For GaInSe2 (single layer), we look for the biaxial strain in its plane that gives a maximum zone-centre phonon frequency without LO shift of 273.29 cm⁻¹, to within 0.90 cm⁻¹. Each run is a PBEsol calculation in GPAW. The choice is restricted to 0, +1, +2 and +4 %, since these are the only settings at which a run can be made.

The search opens with a run at +1 %, which gives 268.72 cm⁻¹. We are below the target, and one run cannot show the way. A second run, at +4 %, gives 254.77 cm⁻¹.

A straight line through the last two runs reaches the target at about 0.0 %. The nearest setting available is 0 %, which gives 273.08 cm⁻¹. This result lies within the tolerance, which completes the search.